## Biaxial strain in the (110) plane as a control on the volume per atom of C (Ia-3)

We sought the biaxial strain in the (110) plane at which the volume per atom of C (Ia-3) reached 5.325 Å³ to within 0.030 Å³, using r2SCAN calculations in VASP. The search was limited to the settings for which runs were possible, namely -2.4, -1.2, 0, +1.2 and +2.4 %.

Starting at 0 %, we obtained 5.591 Å³. The result so far was too high. It is known that stretching a crystal usually gives it more volume, so −1.2 % was chosen next and gave 5.464 Å³. From a straight line through the last two points, the target lay at about −2.5 %. The run at −2.4 %, the nearest setting, gave 5.340 Å³. It was within the tolerance, so the search stopped there.